### Search for a target effective electron mass among crystals of three elements

Calculations with WC in FLEUR MaX-R8.1, made for one candidate at a time, are used to identify which of 13 crystals of three elements has an effective electron mass of 0.49 mₑ, within 0.05 mₑ. Before these calculations, all structures had been relaxed using PBEsol. Earlier calculations give the band gap of each candidate, as listed below.

| candidate | band gap (eV) |
|---|---|
| TiCoBi (half-Heusler) | 0.9 |
| SiGe5N8 (R-3m) | 2.1 |
| CuAg3S2 (Ibam) | 0.7 |
| HfAlAu (half-Heusler) | 0.7 |
| NaLi2Sb (P6_3mc) | 0.8 |
| Mg2ZnO3 (P-3m1) | 3.1 |
| ScIn2N3 (P3m1) | 0.7 |
| CaTa2O6 (P-31m) | 4.2 |
| SrPbSe2 (R-3m) | 1.4 |
| CaHfS3 (P3m1) | 1.1 |
| Na8SeS3 (Pm-3m) | 2.3 |
| AlInAs2 (R3m) | 0.5 |
| Cs4ZnCl6 (Im-3m) | 4.0 |

For crystals of three elements, earlier results indicate that the effective electron mass is mostly larger where the band gap is larger. This trend guides the choice.

First in line is AlInAs2. Its calculated effective electron mass is 0.04 mₑ. The value is below the target. Moving to a larger band gap, the search turns to SrPbSe2 (1.4 eV), which gives 0.20 mₑ. Joining the last two results by a straight line gives a band gap of roughly 3.0 eV for the target. With a band gap of 3.1 eV, Mg2ZnO3 is the closest of those left, and its result is 0.31 mₑ. Since the result falls short of the target, the next candidate is Cs4ZnCl6, with a larger band gap of 4.0 eV. Its result is 0.52 mₑ. That crystal meets the target of 0.49 mₑ, and the search stops here.